Search among crystals of space group I-4m2 for a crystal with a given volume per atom

Aim: a crystal among 14 crystals of space group I-4m2 with a volume per atom of 29.676 Å³, within 0.800 Å³. Method: PET-OMat-S in UPET, one candidate at a time. I use the known mean atomic mass of each candidate, given in this table:

| candidate | mean atomic mass (u) |
|---|---|
| In2SnSe4 | 94.9 |
| LaMg2TaN4 | 53.1 |
| Y2GeTe4 | 108.7 |
| Ga2InAsP2 | 65.2 |
| Ga2InSbN2 | 67.3 |
| Al2InSb3 | 89.0 |
| Al2CuAsSe2 | 58.4 |
| SrEuGe4 | 88.4 |
| YScIn2N4 | 52.4 |
| InP | 72.9 |
| Si2BiSbO8 | 42.9 |
| B3SbP2 | 36.0 |
| TiNbCN | 41.7 |
| GaSi | 48.9 |

In earlier results for crystals of space group I-4m2, the ones with a higher mean atomic mass have mostly shown a larger volume per atom. This guides which candidate I try next.

My first calculation is for SrEuGe4. It gives 25.170 Å³.

The value is below the target. I move to In2SnSe4, whose mean atomic mass is higher (94.9 u), and obtain 27.477 Å³.

The linear estimate points to a mean atomic mass of about 101.1 u. I take Y2GeTe4, whose mean atomic mass of 108.7 u is nearest among the remaining ones, and get 32.805 Å³.

I stopped the search after three runs. The results and the search rule point to a mean atomic mass between 94.9 u and 108.7 u for a crystal with a value near 29.676 Å³, yet no candidate I have not yet computed lies in this interval. Of the crystals computed, In2SnSe4 came closest, with 27.477 Å³.